### The biaxial strain in the (001) plane at which SrTiO3 (cubic perovskite) reaches a desired minimum direct gap

This search asks which biaxial strain in the (001) plane gives SrTiO3 (cubic perovskite) a minimum direct gap of 3.706 eV, to within 0.008 eV. Each step is a G0W0@LDA calculation in ABINIT. We take the structures as relaxed with LDA and do not relax them again. Each candidate setting must come from this list: -2, -1, 0, +1 and +2 %.

A first calculation at −1 % yields 3.846 eV. Too high. To find the direction, we add a run at 0 % and obtain 3.831 eV.

The last step went the right way but not far enough, so we move on to +1 %. It gives 3.765 eV. Fitting a straight line to the last two runs, we expect the target at about +1.9 %. The run at +2 %, the nearest setting, returns 3.704 eV. This result lies close enough to the target of 3.706 eV, and the search ends after four runs.